## Biaxial strain in the (001) plane as a means of adjusting the volume per atom of TiCoAuMo (P4mm)

We searched for the biaxial strain in the (001) plane at which the volume per atom of TiCoAuMo (P4mm) equals 15.126 Å³ to within 0.020 Å³. All runs used PBE as implemented in VASP 6.6.1. The accessible settings are restricted to -1.6, -0.8, 0, +0.8 and +1.6 %.

At -1.6 %, the first calculation gave 14.852 Å³. So far the result is too low. It is known that stretching a crystal usually gives it more volume. The search therefore moves to 0 %. There the value is 15.013 Å³. A straight line through the last two runs reaches the target at about +1.12 %. The nearest available setting is +0.8 %, which gave 15.114 Å³. This meets the tolerance. In total, the search required three runs.